Step by step: choosing the biaxial strain in the (11-20) plane for a wanted density in GaFeO3 (R32)

The task was to find the biaxial strain in the (11-20) plane that brought the density of GaFeO3 (R32) to 5.500 g/cm³, within 0.020 g/cm³. Each run was a CHGNet 0.3.0 calculation done in the chgnet package. We could only run calculations at -2.4, -1.2, 0, +1.2 and +2.4 %, so we limited the search to these settings.

Our first run was at 0 %. It gave 5.580 g/cm³. We were too high at this stage. Since stretching a crystal usually lowers its density, we moved to +1.2 %, on the side that should correct this. That run gave 5.509 g/cm³. That was close enough, and the search ended here.